Among 11 titanium-doped crystals, the search looks for one whose maximum gap near the Fermi level comes to 0.79 eV, give or take 0.10 eV, calculating candidates one by one with r2SCAN in the unnamed code.

Each candidate's distance to the site's neighbours has been calculated before, and those values are collected below.

```
candidate,crystal structure,defect,mean distance to neighbours (Å)
Li2TaNbO6,R3,"Ti-doped, cell of 40 atoms",1.9768
MgBi2O6,P4_2/mnm,"Ti-doped, cell of 36 atoms",1.9834
Y2ScInN4,I-4m2,"Ti-doped, cell of 32 atoms",2.2202
Nb2Cu3O8,P-1,"Ti-doped, cell of 26 atoms",2.0059
MgO,rock salt,"Ti-doped, cell of 54 atoms",2.1597
SrZrTeO6,P312,"Ti-doped, cell of 54 atoms",1.9793
In2Si2O7,C2/m,"Ti-doped, cell of 44 atoms",2.0812
LuGaO3,P6_3cm,"Ti-doped, cell of 30 atoms",2.1688
MgMnCr4Se8,F-43m,"Ti-doped, cell of 28 atoms",2.6085
AlGa2InAs4,P-4m2,"Ti-doped, cell of 32 atoms",2.5248
GaP,wurtzite,"Ti-doped, cell of 36 atoms",2.4165
```

The choice is guided by a trend seen in earlier results for titanium-doped crystals: those with a larger distance to the site's neighbours mostly have a smaller maximum gap near the Fermi level. The first candidate is Ti-doped MgO, and its maximum gap near the Fermi level comes out at 4.92 eV. Since the value is above the target, the search moves to a crystal with a larger distance to the site's neighbours, namely Ti-doped MgMnCr4Se8 (2.6085 Å), which gives 0.32 eV. Joining the last two results with a straight line points to a distance to the site's neighbours of about 2.5626 Å. Among those still untried, Ti-doped AlGa2InAs4 (2.5248 Å) is nearest, and its result is 0.33 eV. Being too low, the result points towards a smaller distance to the site's neighbours, so Ti-doped GaP is tried next. Its distance to the site's neighbours is 2.4165 Å, and it yields 0.81 eV. This is within the tolerance of the target value, so this crystal is the answer.